Among 11 crystals that contain yttrium, one with an effective hole mass of 2.517 mₑ (tolerance 0.050 mₑ) is sought. Each candidate is calculated separately, PBE in CP2K 2026.2.

Each candidate's band gap is already known from earlier calculations, as listed below.

\begin{tabular}{lrr}
\hline
candidate & structure & band gap (eV) \\
\hline
Y2Te2S & P-6m2 & 0.742 \\
YF3 & Fm-3m & 5.727 \\
YScAlN3 & Imm2 & 0.566 \\
LiY3Te2S3 & P-62m & 1.451 \\
Y3Si6N11 & P4bm & 3.068 \\
Y3Ga2InN6 & Cm & 1.347 \\
YGaIn2N4 & Cm & 0.409 \\
YScAl2N4 & Cmmm & 0.831 \\
YAlGaN3 & Imm2 & 1.361 \\
YAl3N4 & C2/m & 1.454 \\
Y3ClO4 & P4/mmm & 1.584 \\
\hline
\end{tabular}

For crystals that contain yttrium, earlier results link band gap and effective hole mass: where the band gap is larger, the effective hole mass is mostly larger as well. This sets the order of the search.

YGaIn2N4 is calculated first and gives 1.479 mₑ.

The result is too low. Moving to a larger band gap, Y3Si6N11 at 3.068 eV gives 1.598 mₑ.

Too low. YF3, whose band gap is 5.727 eV, is larger in band gap and gives 2.533 mₑ.

That is within the tolerance around the target of 2.517 mₑ, so this crystal is the answer. The search took three runs.